**Adjusting the density of WS2 (R3m) by pressure**

For WS2 (R3m), the task is to locate the pressure that gives a density of 8.194 g/cm³, with a tolerance of 0.030 g/cm³. The runs are done with MACE-MPA-0+D3(BJ) in MACE. Runs exist for 0, 1.5, 3 and 4.5 GPa and for no other settings, so the question has to be answered on this grid.

At 4.5 GPa, the starting point, the result is 8.311 g/cm³. As pressure raises the density, and the present value is too high, the search moves towards 1.5 GPa. With this setting we obtain 8.009 g/cm³. A linear estimate based on the last two runs places the target at roughly 3.3 GPa. At 3 GPa, the closest setting we can use, the result is 8.174 g/cm³. Since this lies within the tolerance, no further runs are needed. In total the search took three runs.